Solution: tuning the minimum direct gap of Cu2Ag3Cl5 (C2/m) through the biaxial strain in the (010) plane

Question: for which biaxial strain in the (010) plane is the minimum direct gap of Cu2Ag3Cl5 (C2/m) equal to 1.205 eV, within 0.009 eV? I settle it with calculations at the PBE+U level in VASP 6.6.1. The structures used here had already been relaxed with PBEsol. Only the following settings can be computed: -3, -2, -1 and 0 %.

A first run at -1 % yields 1.322 eV. This is too high, and one run does not tell me which way to go, so I try 0 %. It gives 1.383 eV. A straight line through the last two runs reaches the target at about -2.9 %. The nearest available setting is -3 %, which gives 1.210 eV. The result lies within the tolerance, and I end the search.